At what biaxial strain in the (0001) plane does Si5Sn3 (R3m) get a volume per atom of 25.2 Å³, within 0.1 Å³? Calculations with PBE in the unnamed plane-wave code answer that. The available runs are at -2, -1, 0, +1 and +2 %, and computing at any other setting was not possible.

Starting at 0 %, the result is 26.0 Å³.

The value so far is too high. Since stretching a crystal usually gives it more volume, the next setting to try is −1 %, which gave 25.6 Å³.

The last two results, joined by a straight line, hit the target at roughly −2.0 %. So next is −2 %, giving 25.2 Å³.

That matches 25.2 Å³ within tolerance, so the search is done.